Density of states near the Fermi level among films that contain titanium

Target: a density of states near the Fermi level of 1.2 states/eV per atom, within 0.1 states/eV per atom. Candidates: 13 films that contain titanium. Method: PBE in Quantum ESPRESSO, one calculation at a time. The table lists the mean nearest-neighbour distance of each candidate. The values come from earlier calculations.

<table>
<tr><th>candidate</th><th>crystal structure</th><th>film</th><th>mean nearest-neighbour distance (Å)</th></tr>
<tr><td>Ti4InSbC2(11-20)</td><td>P-6m2</td><td>6.4 Å</td><td>2.254</td></tr>
<tr><td>Ti5Al3Ge2(110)</td><td>–</td><td>10 Å, Ge at the surface</td><td>2.804</td></tr>
<tr><td>Ti4CN3(110)</td><td>P4/mmm</td><td>4.3 Å</td><td>2.059</td></tr>
<tr><td>TiAu3(100)</td><td>I4/mmm</td><td>4.3 Å</td><td>2.736</td></tr>
<tr><td>Ti3NbN4(100)</td><td>I4/mmm</td><td>10.7 Å</td><td>2.089</td></tr>
<tr><td>TiC(001)</td><td>rock salt</td><td>13.0 Å</td><td>2.126</td></tr>
<tr><td>Ti4C3N(11-20)</td><td>R-3m</td><td>6.1 Å</td><td>2.005</td></tr>
<tr><td>ZrHfTiN3(010)</td><td>Imm2</td><td>9.0 Å</td><td>2.147</td></tr>
<tr><td>TiTa(0001)</td><td>–</td><td>9 Å, Ta at the surface</td><td>2.875</td></tr>
<tr><td>TiNiSi(100)</td><td>Pnma</td><td>12.3 Å</td><td>2.387</td></tr>
<tr><td>TiNiWMo(110)</td><td>F-43m</td><td>8.7 Å</td><td>2.587</td></tr>
<tr><td>Ti2PtRu2Si(001)</td><td>–</td><td>7 Å, Pt at the surface</td><td>2.469</td></tr>
<tr><td>Ti2N(001)</td><td>I4_1/amd</td><td>11.1 Å</td><td>2.057</td></tr>
</table>

Earlier data on films that contain titanium help here. Those with a larger mean nearest-neighbour distance tend to have a higher density of states near the Fermi level. So the mean nearest-neighbour distance points to the next candidate.

The search begins with Ti4C3N(11-20), whose density of states near the Fermi level is 0.5 states/eV per atom.

The last result is too low. So a crystal with a larger mean nearest-neighbour distance is next: Ti2PtRu2Si(001), with 2.469 Å. It gives 0.7 states/eV per atom.

The value falls short. The choice moves to a larger mean nearest-neighbour distance: TiTa(0001), at 2.875 Å. It gives 1.8 states/eV per atom.

By a linear estimate the target lies at a mean nearest-neighbour distance near 2.654 Å. Among those left, TiNiWMo(110) is closest (2.587 Å). Its result: 1.2 states/eV per atom.

This crystal matches the target 1.2 states/eV per atom. The search stops after four runs.